Which of 12 crystals that contain sulfur has an effective hole mass of 0.67 mₑ, within 0.07 mₑ? Calculations with PBE in VASP answer this, one candidate at a time.

Earlier calculations provide the minimum direct gap for every candidate, as collected below.

```
candidate	structure	minimum direct gap (eV)
CsLiS2	P3m1	1.3
Ag3AsS3	R3c	1.6
Pt2Sn2SeS7	Cm	1.1
BaLiB3S6	Cc	2.9
CdHgTeS	P2	0.4
Cd3HgSe2S2	Pm	0.2
KLi4Ag3S4	P-43m	1.0
TiSnS4	I-4m2	0.5
Pb3SeS2	I4/mmm	0.4
AlInS3	R-3c	1.1
Be3CdSe2S2	P3m1	2.2
CdSiCS	P3m1	0.7
```

For crystals that contain sulfur, earlier results suggest a simple guide: a larger minimum direct gap usually comes with a larger effective hole mass. The choice of candidates follows this rule.

Taking CdSiCS as the first candidate, we obtain an effective hole mass of 0.41 mₑ. To raise the result, a crystal with a larger minimum direct gap is chosen, namely KLi4Ag3S4 at 1.0 eV, and it yields 0.50 mₑ. A linear estimate through the last two points gives a minimum direct gap of about 1.6 eV for the target. The remaining candidate closest to this is Ag3AsS3, with 1.6 eV, and the calculation gives 0.65 mₑ. The value lies within the tolerance, so this is the crystal the search was meant to find.